### Finding a target band gap for Ge2Sb2Te5 (P-3m1) by varying the strain along [11-20] under uniaxial stress

At which strain along [11-20] under uniaxial stress does the band gap of Ge2Sb2Te5 (P-3m1) reach 0.263 eV, within 0.004 eV? We answer this with calculations using PBE in GPAW. The geometry of each crystal comes from an earlier relaxation with rev-vdW-DF2, a separate method. Runs are available at 0, +1, +2 and +3 % and at no other settings.

Our starting point is +1 %, which gives 0.223 eV. This falls short of the target. To find out which way to move, we make a second run at 0 %, which gives 0.264 eV. That is within the tolerance, and no further runs are needed. An interpolation between the runs puts the exact target of 0.263 eV at about +0.02 %.